We want a crystal with a band gap of 8.359 eV, within 0.200 eV, from a list of 11 crystals of space group Cmc2_1. Method: PBEsol, program: VASP 6.6.1, one candidate per run.

Below is the mean nearest-neighbour distance per candidate, as found in earlier calculations.

| candidate | mean nearest-neighbour distance (Å) |
|---|---|
| Ag5PS4 | 2.3428 |
| TaZn2N3 | 1.9578 |
| B2O3 | 1.4286 |
| Pt4Si3Ge | 2.4317 |
| Al4CO4 | 1.8060 |
| Ga3As2N | 2.1296 |
| Ge2As2O | 2.0726 |
| Al2O3 | 1.7301 |
| Ni4Si3Ge | 2.2774 |
| Ga2InAs3 | 2.4802 |
| Pd4Si3Ge | 2.4408 |

In earlier results for crystals of space group Cmc2_1, those with a larger mean nearest-neighbour distance mostly showed a smaller band gap. So we lean on the mean nearest-neighbour distance when choosing. We started with Al4CO4. Its band gap comes out at 3.768 eV. Below target. Next is B2O3, with a smaller mean nearest-neighbour distance (1.4286 Å). Result: 8.369 eV. So this crystal is the one the search was after. Done after two runs.